Here we look for a strain along [100] under uniaxial stress that brings the mean nearest-neighbour distance of BaSrTa2O6 (Amm2) to 2.1696 Å. The tolerance is 0.0010 Å. The runs use PBEsol in SIESTA 5.4.2. Only a fixed set of settings can be run: 0, +0.8, +1.6 and +2.4 %.

At 0 %, the first run gives 2.1619 Å.

With the value too low, we look to what we know: stretching a crystal usually moves its atoms apart. This points to +0.8 %, which gives 2.1669 Å.

From the last two runs, a linear estimate puts the target at about +1.23 %. We take +1.6 %, the closest available. It gives 2.1717 Å.

Here the search ends without a match. Between the neighbouring settings +0.8 % and +1.6 %, the results bracket 2.1696 Å. Neither is close enough. The closer one is +1.6 %, at 2.1717 Å. A straight-line estimate puts the target at roughly +1.25 %.